Search over pressure for a target mean nearest-neighbour distance of HfTi2Pb3O9 (Cmmm)

The aim is to find the pressure at which HfTi2Pb3O9 (Cmmm) has a mean nearest-neighbour distance of 2.083 Å, within 0.002 Å. Each run is a CHGNet 0.3.0 calculation in the chgnet package. No settings other than 0, 3, 6 and 12 GPa can be run.

The first run, at 0 GPa, gives 2.103 Å. Pressure usually brings the atoms closer together. With the value too high, 6 GPa is the next setting, and it yields 2.084 Å. This is within the tolerance, and the search ends after two runs.